**Tuning the band gap of BiSb3S6 (single layer) by biaxial strain in its plane**

Target: band gap of 0.874 eV for BiSb3S6 (single layer), within 0.010 eV. Setting to vary: biaxial strain in its plane. Calculations with PBE+D3(BJ) in CP2K. The available settings are -0.8, 0, +0.8 and +1.6 %. Nothing in between can be run.

Started at 0 %. Result: 0.782 eV. Too low. Probe at -0.8 % to find the direction. It gives 0.867 eV. This meets the target of 0.874 eV. Done after two runs.